**Biaxial strain in the (100) plane as a handle on the volume per atom of VSi2 (Fddd)**

Which biaxial strain in the (100) plane gives VSi2 (Fddd) a volume per atom of 12.347 Å³, within 0.020 Å³? Calculations with PBEsol in the unnamed plane-wave code will tell us. Here the choice is fixed in advance: a run is possible at -1.5, -1, -0.5 and 0 % and at no other setting.

First we try −1 %, which gives 12.241 Å³.

So far the result is too low. We know that stretching a crystal usually gives it more volume. That points us to −0.5 %, which comes out at 12.342 Å³. That is within the tolerance, so we stop.